**Density as a criterion for choosing among crystals of space group Pnnm**

Among 10 crystals of space group Pnnm, one is sought whose density equals 7.751 g/cm³ to within 0.100 g/cm³. Candidates are calculated in turn with CHGNet 0.3.0, using the chgnet package.

The candidates, together with their known mean atomic mass, are as follows:

```
candidate  mean atomic mass (u)
PtSi2                      83.8
CuAuSn2                   124.5
CoNiAs2                    66.9
PtGe2                     113.4
NiSb2                     100.7
RuSe2                      86.3
AlGaCu2O4                  36.0
RuP2                       54.3
LaAuO2                     92.0
FeSb2                      99.8
```

Within crystals of space group Pnnm, earlier calculations show that a higher density mostly accompanies a higher mean atomic mass. Candidates are chosen with this in mind.

AlGaCu2O4 is calculated first and gives 5.543 g/cm³. As the result falls short of the target, the next candidate should have a higher mean atomic mass. PtSi2, with 83.8 u, gives 8.600 g/cm³. A straight line through the last two results places the target at a mean atomic mass of about 70.5 u. Of the remaining candidates, CoNiAs2 comes nearest (66.9 u), and it gives 7.845 g/cm³. Since this result is within the tolerance, the crystal in question is the one looked for.